For Ga2SeS2 (P-3m1), the pressure giving a lattice parameter a of 3.61 Å, within 0.01 Å, is located through PBE+D3(BJ) calculations in GPAW. The answer must come from runs at 0, 1, 2 and 4 GPa, since these are the only settings that can be computed.

At 2 GPa, the result is 3.65 Å. Pressure usually shortens the lattice parameters. As the value is too high, 4 GPa is the next setting to try. It gives 3.61 Å. That meets the target within the tolerance. The search stops here after two runs.